Target: a band gap of 0.88 eV ± 0.20 eV, sought among 14 crystals of space group C2/c. Each candidate is a separate PBEsol calculation in Quantum ESPRESSO 7.5.

The candidates and their formation energies, as obtained in earlier calculations, are as follows:

```
candidate,formation energy (eV/atom)
Hg2P3Cl,-0.240
NaGaSi2O6,-2.538
Li2TaNbO6,-2.661
CaCoSi2O6,-2.525
ZrHf3N4,-1.966
AlCuW2O8,-2.134
LiTaGeO5,-2.380
Sc2AlN3,-1.780
Ag2GeO2,-0.561
CaCrCl5,-1.621
CaGeSnO5,-2.177
SiO2,-2.872
Li2TiO3,-2.729
YNbO4,-3.276
```

The choice was guided by earlier results for crystals of space group C2/c: where the formation energy is higher, the band gap is mostly smaller.

CaCrCl5 is calculated first and gives 0.52 eV. To bring the value up, a candidate with a lower formation energy is needed. Sc2AlN3, whose formation energy is -1.780 eV/atom, gives 0.46 eV. The result for Sc2AlN3 moved away from the target, against the rule of thumb, so formation energy does not decide the matter on its own. The search continues. With the result too low, the next choice is AlCuW2O8, which has a lower formation energy (-2.134 eV/atom). The calculation gives 0.87 eV. The result lies within the tolerance, which makes this the crystal being looked for.